The question is at which strain along [100] under uniaxial stress the density of Hf2Ti6CN3 (C2/m) reaches 7.390 g/cm³, within 0.006 g/cm³. I answered it with r2SCAN calculations in VASP. The available settings for runs are -4.5, -3, -1.5 and 0 %, and no others.

The first setting is 0 %. The result is 7.264 g/cm³. The value so far is too low. Since stretching a crystal usually lowers its density, the next run was -3 %, which gave 7.343 g/cm³. Drawing a straight line through the last two results puts the target near -4.8 %. I ran the nearest setting, -4.5 %, and got 7.388 g/cm³. That is close enough to 7.390 g/cm³, so no further runs are needed.